## Finding the share of Te replaced by P at which AuTe2I (Pmma) reaches a target density of states near the Fermi level

To find the share of Te replaced by P that brings the density of states near the Fermi level of AuTe2I (Pmma) to 0.422 states/eV per atom (tolerance 0.020 states/eV per atom), we ran a series of PBEsol calculations in GPAW 26.7.0. Within this study, runs can be made at 0, 25, 50, 75 and 100 % and at no other setting.

At 100 %, the initial calculation yields 0.506 states/eV per atom.

50 % was tried next, because the first run, made at the end of the range of settings, gave a value that was too high and left candidates on one side only. It gave 0.432 states/eV per atom.

This lies within the tolerance, and the search for 0.422 states/eV per atom ended after two runs.